This section seeks the pressure that brings the lattice parameter a of Co6WMo (P-6m2) to 5.0734 Å, within 0.0030 Å. The calculations are done with PET-OMat-S in UPET 0.3.1. Within this work, runs are possible at 0, 2.5, 5 and 10 GPa and at no other settings.

Starting at 0 GPa, the calculation gives 5.1059 Å. It is known that pressure usually shortens the lattice parameters. With the present value too high, the next run therefore uses 2.5 GPa, which yields 5.0881 Å.

A straight line through the last two runs reaches the target at about 4.6 GPa. The nearest available setting is 5 GPa, and it gives 5.0721 Å. With this value inside the tolerance, the search is complete after three runs.